Matching a prescribed formation energy within crystals that contain gallium

Among 8 crystals that contain gallium, one with a formation energy of -1.9523 eV/atom within 0.0700 eV/atom is sought. Candidates are calculated one after another using WC in SIESTA 5.4.2. Each candidate's volume per atom has been determined in earlier calculations. The values are as follows.

| candidate | volume per atom (Å³) |
|---|---|
| GaAs (wurtzite) | 23.1 |
| AlGaO3 (C2/m) | 10.2 |
| GaCuSe2 (I-42d) | 22.2 |
| AlGa3As3P (Cm) | 22.6 |
| GaIn2SbP2 (P3m1) | 26.9 |
| MgGa2P2 (R-3m) | 19.5 |
| AlGaIn6Sb6P2 (Imm2) | 31.1 |
| ScGaN2 (R-3m) | 10.4 |

In earlier work on crystals that contain gallium, crystals with a larger volume per atom were mostly found to have a higher formation energy. The search uses this tendency to select candidates.

1. The initial calculation, for MgGa2P2, yields -0.3881 eV/atom.
2. As the result exceeds the target, the next candidate has a smaller volume per atom. This is AlGaO3, at 10.2 Å³, which gives -2.5538 eV/atom.
3. Following a straight line through the two most recent results leads to a volume per atom near 12.8 Å³. The next candidate is therefore ScGaN2, at 10.4 Å³, giving -1.2963 eV/atom.

The search ended without a match. The results so far and the rule that guided the search place the wanted crystal at a volume per atom between 10.2 Å³ and 10.4 Å³, but none of the untried candidates lies in that range. The closest result was that of AlGaO3, at -2.5538 eV/atom.